The question is at which strain along [001] under uniaxial stress the volume per atom of BeCdSi2As4 (I-4) reaches 21.48 Å³, within 0.01 Å³. I answer it with TPSSh calculations in VASP 6.6.1. I can run the calculations only at the following settings: -2.25, -1.5, -0.75 and 0 %.

The first run, at -1.5 %, gives 21.37 Å³. The last run left the value too low. Given that stretching a crystal usually gives it more volume, the next setting should be -0.75 %. With it I get 21.43 Å³. Drawing a straight line through the last two runs puts the target at roughly -0.12 %. I take 0 %, the nearest available, and get 21.48 Å³. This is close enough to 21.48 Å³, so no further run is needed.